# Finding the share of P replaced by Bi that gives GaP (zinc blende) the wanted gap between filled and empty levels

At what share of P replaced by Bi does GaP (zinc blende) reach a gap between filled and empty levels of 2.01 eV, within 0.06 eV? To find out, I run calculations with HSE06 in the unnamed plane-wave code. The calculations can be set up at 0, 3.7, 6.25 and 12.5 %, and at no other settings.

The run at 6.25 % comes out at 1.83 eV.
That is too low. With one run it is not yet clear which way to go, so a second run is made at 3.7 %. It gives 2.03 eV.
The target of 2.01 eV is now met within the tolerance, so the search ends after two runs.